The aim is the pressure that brings the volume per atom of ZnPb2S3 (P-3m1) to 22.708 Å³, within 0.040 Å³. Calculations with MACE-MPA-0 in MACE answer this. Computations were restricted to 0, 0.5, 1, 1.5 and 2 GPa.

The calculation at 0.5 GPa comes first and gives 23.102 Å³. Because pressure lowers the volume per atom, a value that is too high calls for 1.5 GPa. This gives 22.735 Å³. The target of 22.708 Å³ is thus met within tolerance, after two runs.